### A step-by-step search among crystals that contain aluminium for a target minimum direct gap

We have 10 crystals that contain aluminium. We want one with a minimum direct gap of 2.7 eV, give or take 0.1 eV. Each candidate is calculated separately with rev-vdW-DF2 in CP2K 2026.2. The structures used here were not relaxed with the same method. They were relaxed beforehand with r2SCAN. Before starting, look at the mean atomic mass. The table gives it for all candidates.

```
candidate	structure	mean atomic mass (u)
ZnAl2SnN4	Pm	36.8
ZrAl2O5	Cmcm	28.1
GaAlN2	Cm	31.2
LaLuAl2O6	P-3m1	46.4
Al4GaSb5	Imm2	78.6
Al7Sb3P4	R3m	48.4
Al7As6P	R3m	47.8
YSc2AlN4	C2/m	32.7
AlGaSe3	C2/m	66.7
Sc3AlInN5	R3m	34.7
```

The mean atomic mass is a good guide here. For crystals that contain aluminium, earlier results show that a higher mean atomic mass mostly means a smaller minimum direct gap. We choose candidates with this in mind. First we calculate ZnAl2SnN4. The result is 1.0 eV. This falls short of the target. Next we look for a lower mean atomic mass. We take GaAlN2, whose mean atomic mass is 31.2 u. It yields 2.9 eV. By a straight line through the last two points, the target lies near 31.8 u in mean atomic mass. YSc2AlN4 (32.7 u) is nearest and gives 1.2 eV. This search ends without finding the wanted crystal. The results so far narrow the mean atomic mass down to a range. The search rule narrows it in the same way. That range runs from 31.2 u to 32.7 u. No untried candidate has a mean atomic mass inside it. The closest we came was GaAlN2, at 2.9 eV.